Search among crystals that contain palladium for a crystal with the wanted mean nearest-neighbour distance

We search 13 crystals that contain palladium for a mean nearest-neighbour distance of 2.516 Å, within 0.030 Å, running PBE in VASP 6.6.1 on a single candidate at each step.

For all candidates, the mean atomic mass is available beforehand, as listed below.

```
candidate             mean atomic mass (u)
PdPtAsI (P3m1)                      125.83
Zr4Zn2In2NiPd (Amm2)                 89.04
Pd3BiSbSe2 (C2/m)                   115.42
CoNiPd2Si2Ge2 (Pm)                   66.49
Pd3Sn (Cu3Au type)                  109.49
PdRuOs4 (Cmme)                      161.40
MnPdAs (P-62m)                       78.76
HgPd (P4/mmm)                       153.50
Co3Pd2 (I4/mmm)                      77.93
YScPdO4 (I4mm)                       43.47
PdIr (P4/mmm)                       149.32
Ba2Pd4SbAsP2 (I4mm)                  95.90
ZnPdPb2O6 (R3)                       68.22
```

For crystals that contain palladium, earlier results indicate that the mean atomic mass and the mean nearest-neighbour distance mostly rise together. The search therefore picks candidates by their mean atomic mass. For the first candidate, HgPd, the calculation yields a mean nearest-neighbour distance of 2.897 Å. The result lies above the target. We move to a lower mean atomic mass and take Ba2Pd4SbAsP2 (95.90 u), which yields 2.681 Å. The last two results suggest, by a linear estimate, a mean atomic mass of about 51.90 u, so the next candidate is YScPdO4 (43.47 u). Its result is 2.094 Å. We next calculate MnPdAs, whose mean atomic mass of 78.76 u lies nearest to the estimate of about 81.16 u from a straight line through the last two results. It gives 2.571 Å. A straight line through the last two results puts the target at a mean atomic mass of about 74.69 u. Of the remaining candidates, Co3Pd2 comes nearest (77.93 u) and gives 2.531 Å. This crystal is the one the search looks for, so the search ends here.